Solving for the share of O replaced by S at which PaO2 (fluorite) reaches a target mean nearest-neighbour distance

The target is a mean nearest-neighbour distance of 2.7409 Å for PaO2 (fluorite), within 0.0200 Å. The setting to vary is the share of O replaced by S. Each run uses MACE-MPA-0 in MACE. The available settings are 0, 25, 50, 87.5 and 100 %. No others can be used.

At 50 %, the first run yields 2.6184 Å. The value lies below the target. The direction is not yet known. So we try 100 %, which gives 2.8236 Å.

The linear estimate from the last two runs is about 80 %. We run the nearest setting, 87.5 %. The result is 2.7358 Å. This is within the tolerance. The search ends.